**Pressure and the Young's modulus of ZnO (wurtzite)**

For ZnO (wurtzite), the aim is a Young's modulus of 90 GPa within 1 GPa, reached by varying the pressure. The runs use PET-OMAD-S in UPET 0.3.1. Calculations are available only at the settings 0, 4, 8 and 12 GPa.

The search begins at 4 GPa, where the result is 98 GPa. To learn which way to move from a value above the target, a second calculation is carried out at 0 GPa. It gives 106 GPa. The last two runs, joined by a straight line, point to roughly 8.0 GPa. At 8 GPa, the closest setting that can be used, the result is 90 GPa. This is within the tolerance, and the search ends after three runs.